The question is which of 15 crystals that contain nitrogen has a maximum zone-centre phonon frequency without LO shift of 630 cm⁻¹. A tolerance of 20 cm⁻¹ is allowed. Each candidate is calculated one at a time with PBE+D3(BJ) in CP2K 2026.2.

Earlier calculations give the volume per atom of each candidate. The table lists these values.

```
candidate    structure  volume per atom (Å³)
Ag2HN              R3m                  13.1
B2PN             P-4m2                   8.6
GaAlN2            P3m1                  11.0
GaAlN2             R3m                  11.0
GaIn2AsN2         Imm2                  17.9
Ga4PN3           P-43m                  13.6
InN        zinc blende                  16.0
In2PN            P-4m2                  20.5
GaInSbN           Pmm2                  21.3
ZnSiN2           P-6m2                  11.6
InTlSbN           P3m1                  23.9
Sn2N          I4_1/amd                  18.8
ZnSiN2             R3m                  10.6
In2AsN           P-4m2                  21.7
Ga2InN3          I-4m2                  13.0
```

Among crystals that contain nitrogen, a larger volume per atom mostly goes with a lower maximum zone-centre phonon frequency without LO shift. Earlier results show this. We use it to pick the next candidate.

We start with GaAlN2 (R3m). The result is 713 cm⁻¹. The result lies above the target. So we move to a larger volume per atom. ZnSiN2 (P-6m2), with 11.6 Å³, gives 714 cm⁻¹. ZnSiN2 (P-6m2) breaks the rule of thumb. Its result moved away from the target. The volume per atom does not settle the matter alone. We keep searching. Since the value was above the target, we chose a crystal with a larger volume per atom. The choice was Ga2InN3, at 13.0 Å³, which gave 637 cm⁻¹. The result meets 630 cm⁻¹. So this crystal is the answer.